At which biaxial strain in the (010) plane does the density of BN (Fmm2) reach 2.42 g/cm³, within 0.01 g/cm³? Calculations with rev-vdW-DF2 in VASP answer this question. For this search, the permitted settings are -3.6, -2.4, -1.2 and 0 % and no others.

The first run, at 0 %, gives 2.30 g/cm³. So far the value is too low. Since stretching a crystal usually lowers its density, the next setting lies on the side that corrects this, and −2.4 % gives 2.42 g/cm³. Since the result falls within the tolerance of the target, the search ends.